**Matching a desired defect formation energy within point defects in crystals that contain scandium**

This study searches 10 point defects in crystals that contain scandium for a defect formation energy of 3.481 eV within 0.200 eV. Each candidate is evaluated in turn with PBE as implemented in VASP.

For each candidate, the outward shift of the neighbours is already available from earlier calculations and is reported below.

\begin{tabular}{lrrr}
\hline
candidate & crystal structure & defect & mean outward shift of neighbours (Å) \\
\hline
Sc4AlN5 & R-3m & N vacancy (site 2 of 3), cell of 39 atoms & 0.1 \\
ScAl2In3N6 & P3m1 & N vacancy (next to 3 Al and 1 In), cell of 35 atoms & 0.1 \\
Sc2FeBiO6 & R3 & Bi-on-Sc antisite (site 1 of 2), cell of 40 atoms & 0.2 \\
Sc2CO & P-6m2 & Sc vacancy (next to 2 C and 3 O), cell of 31 atoms & 0.2 \\
YSc2GaN4 & R3m & Y vacancy, cell of 31 atoms & 0.1 \\
Sc3In2N5 & C2/m & N vacancy (next to 4 In and 2 Sc), cell of 29 atoms & 0.0 \\
YScAlN3 & C2/m & Al-on-Sc antisite (site 2 of 2), cell of 36 atoms & -0.1 \\
Sc4Se3S3 & – & Sc vacancy (site 1 of 2), sheet, cell of 19 atoms & 0.2 \\
Sc3AlInN5 & R3m & Al-on-Sc antisite (site 3 of 3), cell of 30 atoms & -0.1 \\
ScSb & rock salt & Sc vacancy, cell of 31 atoms & 0.0 \\
\hline
\end{tabular}

Previous results for point defects in crystals that contain scandium reveal a positive correlation: those with a larger outward shift of the neighbours mostly exhibit a higher defect formation energy. This informs the order of evaluation.

1. The first candidate, the Al-on-Sc antisite in Sc3AlInN5, gives a defect formation energy of 2.065 eV.
2. The result is below the target, so the N vacancy in Sc3In2N5, with a larger outward shift of the neighbours of 0.0 Å, is calculated next and gives 1.758 eV.
3. For the N vacancy in Sc3In2N5, the value departed from the target rather than approaching it, which shows that the outward shift of the neighbours is not the sole factor. Further candidates are considered. With the value too low, a larger outward shift of the neighbours is sought, and the N vacancy in Sc4AlN5 (0.1 Å) is selected. It returns 3.510 eV.

The target is met by the N vacancy in Sc4AlN5, at 3.510 eV, after three runs.